Screening crystals that contain copper for a crystal with a given minimum direct gap

We screen 10 crystals that contain copper for a minimum direct gap of 2.507 eV, allowing 0.070 eV, with sequential GFN1-xTB calculations in tblite.

Earlier calculations provide the volume per atom of each candidate, listed in the following table.

<table>
<tr><th>candidate</th><th>structure</th><th>volume per atom (Å³)</th></tr>
<tr><td>Cu5AgI6</td><td>Pm</td><td>30.6</td></tr>
<tr><td>Cu5AuCl6</td><td>R3</td><td>21.9</td></tr>
<tr><td>CuAgCl2</td><td>P3m1</td><td>23.7</td></tr>
<tr><td>CuAgHgI4</td><td>P222</td><td>36.3</td></tr>
<tr><td>CuBr</td><td>rock salt</td><td>19.9</td></tr>
<tr><td>Cu2ICl</td><td>R-3m</td><td>20.5</td></tr>
<tr><td>Cu5Br4F</td><td>I4/mmm</td><td>19.6</td></tr>
<tr><td>Cu3IBr2</td><td>P-3m1</td><td>21.5</td></tr>
<tr><td>CuAg3Br4</td><td>R-3m</td><td>23.7</td></tr>
<tr><td>Cu2HgBr4</td><td>I-42m</td><td>28.4</td></tr>
</table>

Earlier results for crystals that contain copper show that those with a larger volume per atom mostly have a larger minimum direct gap, and this guides the choice of candidates.

We start with CuAgCl2 and obtain a minimum direct gap of 1.690 eV.

This is too low, so we turn to a crystal with a larger volume per atom: Cu5AgI6, with a volume per atom of 30.6 Å³, gives 2.626 eV.

A straight line through the last two results puts the target at a volume per atom of about 29.7 Å³. Of the remaining candidates, Cu2HgBr4 comes closest (28.4 Å³) and gives 2.489 eV.

This makes it the crystal sought, and the search stops here.